Calculations with PET-MAD-S 1.6+D3(BJ) in UPET 0.3.1 are made for one candidate after another, to find which of 12 crystals of space group R-3m that contain nitrogen has a density of 4.524 g/cm³ within 0.080 g/cm³. Each candidate's mean atomic mass is known beforehand and given in the table.

| candidate | mean atomic mass (u) |
|---|---|
| Sc4InN5 | 36.47 |
| YAl4N5 | 26.69 |
| B4PN3 | 14.53 |
| YAlN2 | 35.98 |
| SiGe5N8 | 35.95 |
| Hf3Si3N8 | 52.27 |
| Sc2Al2GaN5 | 28.36 |
| YSc3Al4N8 | 27.73 |
| Sc3AlN4 | 27.23 |
| ScAlN2 | 24.99 |
| YSc2InN4 | 43.71 |
| YSc2Al2N5 | 30.28 |

The choice is guided by earlier results for crystals of space group R-3m that contain nitrogen: in these, a higher mean atomic mass mostly accompanies a higher density.

The calculation for YAlN2, the first candidate, gives a density of 5.311 g/cm³. This is too high, so a crystal with a lower mean atomic mass is taken next: YSc2Al2N5, whose mean atomic mass is 30.28 u. It gives 4.757 g/cm³. Drawing a straight line through the two latest results gives a mean atomic mass of about 27.88 u. YSc3Al4N8, with 27.73 u, is closest among those left and yields 4.580 g/cm³. The crystal therefore meets the requirement, and the search stops after three runs.